The goal is a crystal with a band gap of 2.63 eV. A deviation of up to 0.10 eV is accepted. There are 13 crystals that contain tin to choose from. We calculate them one by one with LDA in Quantum ESPRESSO.

For each candidate, the volume per atom is known from earlier work. The table collects these results.

| candidate | volume per atom (Å³) |
|---|---|
| ZrSnO4 (Cmmm) | 12.203 |
| SrSn3Te4 (Pm-3m) | 31.492 |
| TiNiSn (half-Heusler) | 16.351 |
| Cu3Ag2PdSn2 (Pm) | 15.055 |
| Sn2CO2 (I-4m2) | 13.808 |
| SnSiO4 (I4_1md) | 9.775 |
| ZnSnSe2 (I4/mcm) | 20.571 |
| SrCaSn2O6 (P4/mmm) | 12.830 |
| Ca2TiSnO6 (P4/mmm) | 11.863 |
| SnSO (P2_13) | 15.275 |
| Si2Ge3SnN8 (Pm) | 12.006 |
| LiCdPtSn (F-43m) | 16.597 |
| SnPb2S3 (P-3m1) | 24.258 |

Among crystals that contain tin, earlier results link a larger volume per atom to a smaller band gap in most cases. This guides the search.

First comes ZnSnSe2. Its result is 0.00 eV. This lies below the target. We therefore try SnSiO4, whose volume per atom is smaller, at 9.775 Å³. Its result is 2.67 eV. This is the crystal that was looked for. The search took two runs.